We look for the biaxial strain in the (100) plane that brings the in-plane stress of NiPdPt2Si4 (Pm) to 6.244 GPa, within 0.600 GPa, using PBE calculations in VASP 6.6.1. The accessible settings are limited to -2.4, -1.2, +1.2 and +2.4 %.

At -2.4 % the first run gives -6.353 GPa. +1.2 % is chosen next, because the value is too low and more stretching needs more tensile stress. It gives 3.311 GPa.

A linear estimate from the last two runs gives about +2.3 %. The next run uses the nearest setting, +2.4 %, and gives 6.168 GPa. This matches the target of 6.244 GPa within the tolerance, so the search ends after three runs.

All runs described above, in the order they were made:

\begin{tabular}{lr}
\hline
strain (\%) & in-plane stress (GPa) \\
\hline
-2.4 & -6.353 \\
1.2 & 3.311 \\
2.4 & 6.168 \\
\hline
\end{tabular}